For ZrHfCo4Si4 (C2/m), the biaxial strain in the (100) plane was sought at which the density of states near the Fermi level equalled 0.59 states/eV per atom to within 0.01 states/eV per atom. All runs used PBE in VASP. The calculations could be set up at -1, 0, +1 and +2 % and at no other settings.

Run one was done at 0 % and gave 0.53 states/eV per atom.
Too low. A further run at +2 % was made to establish the direction and returned 0.64 states/eV per atom.
By linear estimate from the two latest runs, the target lay near +1.1 %. The next run used +1 % and gave 0.59 states/eV per atom.
The result met the target of 0.59 states/eV per atom within the tolerance, so no further runs were made.